## The ionisation energy of GeSe (single layer) as a function of biaxial strain in its plane

Using HSE06@PBE in GPAW 26.7.0, we search for the biaxial strain in its plane that gives GeSe (single layer) an ionisation energy of 4.17 eV, within a tolerance of 0.03 eV. The structures used here had already been relaxed with PBEsol. Calculations can be done at -1, 0, +1 and +2 % and at no other settings.

We start at 0 % and get 4.39 eV.

This lies above the target. To see which way the value moves, we run at -1 % as well and get 4.19 eV.

That meets the target, so we stop after two runs.